This search seeks the biaxial strain in the (110) plane at which the volume per atom of ZnSnP2 (I-42d) equals 22.882 Å³ within 0.050 Å³, computed with PET-OMAD-S in UPET 0.3.1. Calculations are available only at 0, +1, +2 and +3 %.

The first run, at 0 %, gives 22.277 Å³. Because stretching a crystal usually gives it more volume, a value that is too low points to +2 %. It gives 22.895 Å³. With this result within tolerance, the search for 22.882 Å³ ends.